Here we look for a crystal among 9 crystals with the rock-salt structure with a longitudinal speed of sound of 10.37 km/s, within 0.30 km/s, calculating the longitudinal speed of sound with r2SCAN+rVV10 in VASP candidate by candidate.

From earlier calculations, the candidates have the following values of mean nearest-neighbour distance.

\begin{tabular}{lr}
\hline
candidate & mean nearest-neighbour distance (Å) \\
\hline
ScN & 2.250 \\
ZrC & 2.353 \\
ZrN & 2.290 \\
CO & 1.974 \\
PbTe & 3.246 \\
CdO & 2.354 \\
RbH & 2.976 \\
CdSe & 2.833 \\
NaF & 2.275 \\
\hline
\end{tabular}

In earlier results for crystals with the rock-salt structure, the ones with a larger mean nearest-neighbour distance mostly had a lower longitudinal speed of sound. This serves as a guide for the search.

Starting with RbH, the calculation gives 3.02 km/s. The value falls short, so the search turns to CO, whose mean nearest-neighbour distance is smaller at 1.974 Å. Its result is 10.98 km/s. Since the result is above the target, a crystal with a larger mean nearest-neighbour distance comes next. ScN, at 2.250 Å, gives 10.18 km/s. So this is the crystal in question, and the search stops after three runs.